At what biaxial strain in the (0001) plane does ZrS2 (CdI2 type) reach a mean nearest-neighbour distance of 2.531 Å, to within 0.002 Å? Calculations with PBE+D3(BJ) in VASP 6.6.1 can settle this. Only the following settings are available for the runs: -4.5, -3, -1.5 and 0 %.

A first calculation at 0 % comes out at 2.557 Å. At this point the result is too high. The physics helps here: stretching a crystal usually moves its atoms apart. So −1.5 % is the sensible next step, and it returns 2.546 Å. A linear estimate from the last two runs says about −3.5 %. So the next run is at −3 %, the nearest available, giving 2.535 Å. Right direction, not far enough yet. The run at −4.5 % gives 2.525 Å. No setting hits the target. The neighbouring settings −4.5 % and −3 % give results on either side of 2.531 Å, but neither is within the tolerance. The closer one is −3 %, with 2.535 Å. A straight line between the two results reaches 2.531 Å at about −3.6 %.